The aim is to find the pressure at which HfTi2TaSi8 (Pm) has a lattice parameter c of 6.9928 Å, to within 0.0090 Å. Calculations were carried out with r2SCAN in VASP. The available settings are limited to 0, 2, 4, 6 and 8 GPa.

The value obtained at 6 GPa, the starting point, is 7.0340 Å. The result up to this point is too high. Given that pressure usually shortens the lattice parameters, the setting 8 GPa is taken next, and it gives 6.9915 Å. The value 6.9915 Å obtained at 8 GPa satisfies the target, so no further runs are required.